Runs with r2SCAN in VASP 6.6.1 determine at which strain along [010] under uniaxial stress the volume per atom of Nb3MoN4 (Pmm2) comes to 10.66 Å³, within 0.01 Å³. Only the settings 0, +1.5, +3 and +4.5 % are accessible to the calculations.

The first run, at +4.5 %, gives 10.95 Å³. As the value is too high and stretching a crystal usually gives it more volume, the next run uses +1.5 %. The result is 10.76 Å³. Fitting a straight line to the last two runs puts the target near −0.1 %. At 0 %, the nearest available setting, the result is 10.66 Å³. This satisfies the target within tolerance, and the search ends.